This example asks at which pressure the volume per atom of NbS (NiAs type) equals 15.098 Å³, to within 0.030 Å³. We answer it by calculations in VASP with MS2. Calculations are available only at the following settings: 0, 2.5, 5 and 7.5 GPa.

The search begins at 2.5 GPa, where the result is 15.463 Å³.
The value so far is too high. Since pressure lowers the volume per atom, the next setting should lie on the side this indicates, so we try 7.5 GPa. It gives 15.094 Å³.
The search therefore ends after two runs, since the result is within the tolerance.